## The biaxial strain in the (100) plane that gives Sb2Se3 (Pnma) a chosen in-plane stress

Runs with PET-OMat-S+D3(BJ) in UPET 0.3.1 determine the biaxial strain in the (100) plane at which Sb2Se3 (Pnma) has an in-plane stress of 1.076 GPa, within 0.100 GPa. Only the settings -1.5, -0.75, +0.75 and +1.5 % are available for this search.

The initial setting is -1.5 %, and the result is -1.187 GPa. The current value is too low. It is known that more stretching needs more tensile stress. This points the search to -0.75 %, and the run there gives -0.566 GPa.

By a linear estimate from the last two runs, the target lies at about +1.23 %. At the nearest setting, +1.5 %, the result is 1.104 GPa. This meets the target of 1.076 GPa within the tolerance, so no further run follows.